To find which of 12 crystals of space group P4/nmm reaches a density of 6.594 g/cm³ within 0.200 g/cm³, the candidates are calculated one after another with the chgnet package at the CHGNet 0.3.0 level. Each candidate's mean atomic mass, known from the outset, is collected in the table that follows.

| candidate | mean atomic mass (u) |
|---|---|
| LaPt2Si2 | 117 |
| CeFeSi | 75 |
| LaCoPO | 61 |
| DyPt2Si2 | 122 |
| SrCu2Sb2 | 92 |
| WO3 | 58 |
| TiAg | 78 |
| MoO3 | 36 |
| EuPd2Ge2 | 102 |
| ZrCuSi2 | 53 |
| LaCuPO | 62 |
| CeRuPO | 72 |

Earlier results for crystals of space group P4/nmm point to a common trend: where the mean atomic mass is higher, the density is mostly higher as well. This relation guided the choice of candidates.

The search starts with DyPt2Si2, for which the calculation gives 11.617 g/cm³. Too high a result leads next to WO3, whose mean atomic mass of 58 u is lower, and the calculation gives 6.651 g/cm³. As this result meets the target within the tolerance, this crystal is the one being looked for, and the search was complete after two runs.